A target surface energy sought within films with (11-20) faces

The question addressed here is which of 12 films with (11-20) faces reaches a surface energy of 1.3 J/m², with a tolerance of 0.1 J/m². It is answered by calculating the surface energy with PET-OMAD-S in UPET, candidate by candidate. Earlier calculations provide the mean nearest-neighbour distance for every candidate, as given in the following table.

| candidate | crystal structure | film | mean nearest-neighbour distance (Å) |
|---|---|---|---|
| AlCdAsSe(11-20) | R3m | 8.2 Å | 2.4605 |
| NbMoN2(11-20) | P-6m2 | 4.3 Å | 2.0638 |
| In5Sb2P3(11-20) | R3m | 8.7 Å | 2.6156 |
| Al3CuPt(11-20) | P3m1 | 6.4 Å | 2.4876 |
| HfTiN2(11-20) | P-6m2 | 9.2 Å | 2.0731 |
| GeTe(11-20) | R3m | 8.3 Å | 2.7766 |
| AlBP2(11-20) | P3m1 | 13.9 Å | 2.0598 |
| PdS(11-20) | NiAs type | 9.0 Å | 2.4119 |
| Si2GeSnC2(11-20) | P3m1 | 3.5 Å | 1.9309 |
| GaTlAsP(11-20) | P3m1 | 4.1 Å | 2.3967 |
| GeSnPb3C3(11-20) | P3m1 | 7.9 Å | 2.2572 |
| CdHg2Te3(11-20) | P3m1 | 6.9 Å | 2.7727 |

Earlier results for films with (11-20) faces show that those with a larger mean nearest-neighbour distance mostly have a lower surface energy. This trend guides the choice of the next candidate.

Calculated first, NbMoN2(11-20) gives a surface energy of 2.5 J/m². Too high, so Al3CuPt(11-20) is tried next, with a larger mean nearest-neighbour distance of 2.4876 Å. Its result is 1.3 J/m². This crystal therefore meets the target of 1.3 J/m² within the tolerance and is the one sought.